**Screening of crystals of space group I4/mmm that contain oxygen for a target volume per atom**

It is to be found which of 9 crystals of space group I4/mmm that contain oxygen reaches a volume per atom of 17.88 Å³ to within 0.60 Å³. For this, PBE+D3(BJ) calculations in VASP are run on one candidate at a time.

Known values of the mean atomic mass are available for every candidate, as listed here.

```
candidate    mean atomic mass (u)
Hf2CO2                      80.20
Sr2CuBr2O2                  61.51
Nb2PbSb2O9                  55.75
Cs2Na2Br2O                  69.66
Mg2SiO4                     20.10
Sr3Fe2Br2O5                 51.20
Na2Tl2Br2O                  90.08
Sr3Fe2I2O5                  59.03
Sr3Fe2Cl2O5                 43.79
```

Earlier results for crystals of space group I4/mmm that contain oxygen show that those with a higher mean atomic mass mostly have a larger volume per atom. This trend is used to guide the choice of candidates.

A first calculation was made for Na2Tl2Br2O, giving 28.84 Å³. That is too high, so the next candidate should have a lower mean atomic mass: Sr3Fe2I2O5, with a mean atomic mass of 59.03 u. It gives 18.13 Å³. The result matches the target, 17.88 Å³, and this crystal is accepted. The search is completed after two runs.